Matching a desired density among crystals of space group Fd-3m

Which of 10 crystals of space group Fd-3m has a density of 4.372 g/cm³, within 0.300 g/cm³? To find out, the density is calculated with MACE-MPA-0 in MACE, one candidate at a time.

For every candidate, the mean atomic mass is known in advance and given in the following table.

\begin{tabular}{lr}
\hline
candidate & mean atomic mass (u) \\
\hline
Lu2Zr2O7 & 58.58 \\
MgAl & 25.64 \\
Cu3S4 & 45.55 \\
KTaO3 & 53.61 \\
Lu2Hf2O7 & 74.45 \\
LiGa & 38.33 \\
SiO2 & 20.03 \\
Lu2Ti2O7 & 50.70 \\
Ca2Ta2O7 & 50.37 \\
CoRh & 80.92 \\
\hline
\end{tabular}

For crystals of space group Fd-3m, previous calculations show that those with a higher mean atomic mass usually also have a higher density, and the search makes use of this trend.

1. First in line is CoRh, with a calculated density of 10.330 g/cm³.
2. That is too high, so the next candidate should have a lower mean atomic mass: LiGa, with 38.33 u. It gives 4.194 g/cm³.

With that, the target of 4.372 g/cm³ is met within the tolerance, and the search has found its crystal after two runs.